A maximum zone-centre phonon frequency without LO shift of 542.22 cm⁻¹, within 30.00 cm⁻¹, is the target for a search among 11 crystals that contain zinc. Each candidate is calculated in turn with PBE+D3(BJ) in the unnamed code.

Listed below is the bulk modulus of every candidate, as known from earlier calculations.

| candidate | bulk modulus (GPa) |
|---|---|
| ZnBeTeSe (Pmm2) | 27.0 |
| ZnSnSe2 (R3m) | 28.2 |
| MgZnCl4 (C2/m) | 22.9 |
| ZnCdCl4 (C2/m) | 22.2 |
| ZnCl2 (R-3m) | 24.3 |
| ZnSiCS (R3m) | 69.1 |
| ZnSe (P4/nmm) | 28.8 |
| ZnSnF6 (Pm) | 53.7 |
| MgZnH4O4 (C2/m) | 56.6 |
| ZnSn2O3 (P2_1/m) | 31.4 |
| ZnPbI4 (R-3m) | 16.5 |

Earlier results for crystals that contain zinc show that those with a higher bulk modulus mostly have a higher maximum zone-centre phonon frequency without LO shift. For crystals that contain zinc, this is used to guide the choice.

Calculation of the first candidate, MgZnCl4, yields 324.70 cm⁻¹. A higher bulk modulus is sought because the last value is too low. The candidate ZnBeTeSe (27.0 GPa) is taken and gives 415.92 cm⁻¹. By linear estimate, the target corresponds to a bulk modulus of about 32.7 GPa. The next candidate is therefore ZnSn2O3, whose bulk modulus is 31.4 GPa. It gives 538.62 cm⁻¹. This crystal is therefore the one sought, and the search ends after three runs.